## Setting the density of states near the Fermi level of HfTi2O5 (Cm) through the choice of biaxial strain in the (001) plane

We look for the biaxial strain in the (001) plane that brings the density of states near the Fermi level of HfTi2O5 (Cm) to 0.331 states/eV per atom, to within 0.004 states/eV per atom, with PBEsol calculations run in the unnamed plane-wave code. You can run the calculation at -2.4, -1.2, 0, +1.2 and +2.4 %, but at no other setting.

The first run, at 0 %, gives 0.344 states/eV per atom.

The result is above the target, and the direction to move is not yet known. A run at −2.4 % gives 0.307 states/eV per atom.

A linear estimate based on the last two runs gives about −0.8 %. The closest setting available is −1.2 %, with 0.322 states/eV per atom.

The search ends without a match. −1.2 % and 0 % are adjacent settings whose results bracket 0.331 states/eV per atom, but neither is within the tolerance. Closest: −1.2 %, giving 0.322 states/eV per atom. A straight line between the two reaches the target near −0.7 %.